The lattice parameter c of Pd4SiGe3 (P2_1/m) is to be brought to 12.1002 Å, within 0.0500 Å. The required share of Pd replaced by Ni is found by runs with PET-OMat-S, done in UPET 0.3.1. Runs are possible only at 0, 25, 62.5, 75 and 100 %.

The search is started at 25 %. The result is 12.3903 Å.

Too high a value is obtained. One run does not show the direction. A second run is therefore made at 62.5 %, with 12.0825 Å. The result is close enough to 12.1002 Å, and the search is complete.